**Finding the biaxial strain in the (0001) plane that gives ScTlS2 (P6_3/mmc) a chosen mean nearest-neighbour distance**

We want to find the biaxial strain in the (0001) plane at which the mean nearest-neighbour distance of ScTlS2 (P6_3/mmc) comes to 2.706 Å, to within 0.001 Å, and use LDA calculations in CP2K for this purpose. We cannot choose the setting freely, because runs are possible only at -1, 0, +1 and +2 %.

At 0 %, the starting point, the result is 2.687 Å.

Our current result is too low. We know from physics that stretching a crystal usually moves its atoms apart. This points to +1 % as the next setting, and the calculation gives 2.696 Å.

A straight line through the last two runs reaches the target at about +2.1 %. The nearest setting available is +2 %, which gives 2.706 Å.

This result is close enough to the target of 2.706 Å, and the search stops after three runs.

Each run mentioned above appears in the table that follows, in the sequence in which it was carried out.

```
strain (%),mean nearest-neighbour distance (Å)
0,2.687
1,2.696
2,2.706
```